Which of 9 crystals of three elements has a minimum direct gap of 2.4 eV, within 0.1 eV? I worked through them one at a time with LDA calculations in Quantum ESPRESSO 7.5. Before these calculations, the geometries had already been relaxed with PBEsol.

The table below gives the known mean atomic mass of each candidate.

```
candidate         structure  mean atomic mass (u)
AlInO3                  R3c                  38.0
Tl3SbS3                 R3m                 118.7
TaAlO4                 P2_1                  45.3
YBO3       cubic perovskite                  29.5
WTeO6                   R-3                  50.9
Mg2PBr                P-6m2                  39.9
AlBN2                Pmc2_1                  16.5
W3MoO12              P4/mmm                  52.5
Zn4CdSe5              I-4m2                  76.9
```

Among crystals of three elements, a higher mean atomic mass has mostly gone with a smaller minimum direct gap in earlier results. I relied on that when picking candidates.

The first run, on Mg2PBr, gives 0.6 eV.

To bring the value up, YBO3 is chosen for its lower mean atomic mass (29.5 u). Result: 3.8 eV.

A straight line through the last two results puts the target at a mean atomic mass of about 34.0 u. Of the candidates left, AlInO3 comes nearest with 38.0 u, and it gives 2.4 eV.

So this is the crystal I was looking for.